Calculations with PBEsol in VASP 6.6.1, one candidate at a time, should find which of 9 point defects in crystals that contain nitrogen has a defect formation energy of 7.1 eV within 0.3 eV.

Earlier calculations give the outward shift of the neighbours of each candidate, as the following table lists.

```
candidate   crystal structure                                               defect  mean outward shift of neighbours (Å)
Ga2CdGeN4                 I-4           Ga vacancy (site 1 of 2), cell of 31 atoms                                   0.3
Hf3Si3N8                   C2            N vacancy (site 3 of 4), cell of 27 atoms                                  -0.1
GaAlN2                     Cm           Ga vacancy (site 2 of 3), cell of 35 atoms                                   0.2
TiNb2VN4                P-3m1                   Nb-on-V antisite, cell of 32 atoms                                   0.1
YScInN3                  Imm2                  Sc-on-In antisite, cell of 30 atoms                                  -0.1
Al3InAs3N                  Cm           Al vacancy (site 1 of 2), cell of 31 atoms                                   0.3
HfTi2N3                I4/mmm  N vacancy (next to 1 Hf and 5 Ti), cell of 29 atoms                                   0.1
Al2Ga3InN6                 R3            N vacancy (site 1 of 4), cell of 23 atoms                                   0.0
HfTi2CN2                 I4mm                         Hf vacancy, cell of 29 atoms                                   0.1
```

The choice follows a trend from earlier results for point defects in crystals that contain nitrogen: those with a larger outward shift of the neighbours mostly have a higher defect formation energy.

Starting with the N vacancy in Hf3Si3N8, we find a defect formation energy of 3.3 eV.

This is too low, so the next candidate has a larger outward shift of the neighbours: the Nb-on-V antisite in TiNb2VN4, with 0.1 Å. It gives 0.1 eV.

The value for the Nb-on-V antisite in TiNb2VN4 moves the wrong way. Clearly the outward shift of the neighbours is not all that counts. A larger outward shift of the neighbours should raise the value, so we try the Ga vacancy in Ga2CdGeN4 (0.3 Å) and find 7.0 eV.

That matches the target of 7.1 eV, and the search stops after three runs.